**ScAlGa2O6 (R3): biaxial strain in the (0001) plane needed for a given static permittivity**

Looking for the biaxial strain in the (0001) plane that gives ScAlGa2O6 (R3) a static permittivity of 15.4 (within 0.1). Using PBEsol in VASP. Settings are limited to -2.25, -1.5, -0.75 and 0 %. Other values cannot be run.

At -0.75 % the value is 14.9. Value too low so far. Direction unknown, so tried -1.5 %. Got 14.5. From a straight line through the last two results: about +0.19 %. Nearest setting, 0 %, gives 15.4. That is within the tolerance. We stop here.